Question: at which strain along [001] under uniaxial stress does the mean nearest-neighbour distance of BaCaAu2Si2 (Pmm2) reach 2.712 Å, within 0.002 Å? Answered by calculations with PET-OMAD-S in UPET 0.3.1. Restriction: the setting is limited to -4.5, -3, -1.5 and 0 %.

At 0 %, the first run gives 2.721 Å. It is known that stretching a crystal usually moves its atoms apart. With the value too high, the search moves to −3 %, which gives 2.700 Å. The last two runs, joined by a straight line, put the target near −1.3 %. Run at −1.5 %, the closest available: 2.713 Å. This is close enough to the target, and the search ends here after three runs.